### In3Cu5O4 (Cm): pressure required for a specified lattice parameter a

This search looks for the pressure that brings the lattice parameter a of In3Cu5O4 (Cm) to 5.811 Å, to within 0.008 Å, using r2SCAN calculations in VASP. The set of permitted settings is limited to 0, 1.5, 3, 4.5 and 6 GPa.

At 6 GPa, the first run yields 5.776 Å. The current value is too low. Since pressure usually shortens the lattice parameters, the next run uses 3 GPa, which gives 5.849 Å. A straight line through the last two runs reaches the target at about 4.6 GPa. The nearest available setting is 4.5 GPa, which gives 5.812 Å. With this result inside the tolerance, the workflow finishes after three runs.